## Among crystals of space group Imma that contain palladium, a crystal with a given density

Which of 12 crystals of space group Imma that contain palladium has a density of 7.5 g/cm³, within 0.2 g/cm³? The density is calculated with PBE in VASP 6.6.1 for one candidate at a time.

The following table gives the known mean atomic mass of each candidate.

```
candidate  mean atomic mass (u)
PdGeO2                       53
ScPdRu                       84
Li2PdP2O7                    25
CsPd2F5                      55
PdPbO2                       86
ScFePd                       69
CoPd                         83
ScCoPd                       70
ZrFePd                       84
MgFePd                       62
SrPdPt                      130
ScPdIr                      115
```

The choice is guided by earlier results for crystals of space group Imma that contain palladium: in these, a higher mean atomic mass mostly comes with a higher density. The search starts with ZrFePd, which gives 8.7 g/cm³. Since the result is too high, the next candidate has a lower mean atomic mass. This is ScCoPd, at 70 u, and it gives 7.4 g/cm³. Since this is within the tolerance of the target value, this crystal is the one that was looked for, found after two runs.